Target: a volume per atom of 16.08 Å³ for AgW3 (P2/m), within 0.02 Å³. Variable: pressure. Method: rev-vdW-DF2 in CP2K. The settings at which a run can be performed are 0, 2.5, 5 and 7.5 GPa, and no intermediate values are available.

At 5 GPa, the first calculation yields 15.93 Å³.

So far the result is too low. It is known that pressure lowers the volume per atom. The next setting is therefore 2.5 GPa, and it yields 16.08 Å³.

The result matches 16.08 Å³ within the tolerance. The search ends here.